Finding the uniaxial strain along z that gives Na2S (antifluorite) a target shortest interatomic distance

Our aim is a shortest interatomic distance of 2.825 Å for Na2S (antifluorite), within 0.002 Å. The setting to vary is the uniaxial strain along z, and each run is a PBEsol calculation in the unnamed code. Runs can be done at -3, -1.5, -1, -0.5, 0, +0.5, +1, +2, +2.5 and +3 %, but not at any setting in between or beyond.

Our starting point is 0 %, which gives 2.815 Å. Physics helps here: stretching a crystal usually moves its atoms apart. As the current value is too low, we move to +2 %. The result is 2.834 Å. A linear estimate from the last two runs points to about +1.05 %. We use +1 %, the nearest setting we can run, and obtain 2.825 Å. That meets the target of 2.825 Å. The search is complete after three runs.